## Finding the strain along [001] under uniaxial stress at which La2Zr2O7 (Fd-3m) reaches a target band gap

To find the strain along [001] under uniaxial stress that brings the band gap of La2Zr2O7 (Fd-3m) to 4.55 eV (tolerance 0.01 eV), we ran a series of mBJ calculations in VASP. Structural relaxation had been carried out beforehand with r2SCAN. Within this study, runs can be made at 0, +1.5, +3 and +4.5 % and at no other setting.

At 0 %, the initial calculation yields 4.73 eV. +1.5 % was tried next, because the first run, made at the end of the range of settings, gave a value that was too high and left candidates on one side only. It gave 4.65 eV. The linear estimate from the last two runs is about +3.4 %. Choosing the nearest setting, +3 %, gives 4.56 eV. The target is thus reached at +3 %, with 4.56 eV, after three runs.

In the following table, the runs are collected in the order in which they were carried out.

```
strain (%),band gap (eV)
0,4.73
1.5,4.65
3,4.56
```